### Tuning the strain along [0001] under uniaxial stress to reach a chosen uniaxial stress in HfN (NiAs type)

Take HfN (NiAs type). We change its strain along [0001] under uniaxial stress until the uniaxial stress is -3.5 GPa, within 0.8 GPa. The calculations are PET-MAD-S 1.6, done in UPET. There are runs at -1.6, -0.8, +0.8 and +1.6 %. Those are the only settings we can use.

At -1.6 %, the first run gives -7.6 GPa. The value came out too low. What we know is that more stretching needs more tensile stress. So +0.8 % is the sensible next step. It gives 4.0 GPa. Use the last two points for a linear estimate. That gives about -0.75 %. The available setting nearest to it is -0.8 %, with -3.6 GPa. This meets the target -3.5 GPa within the tolerance. No more runs are needed.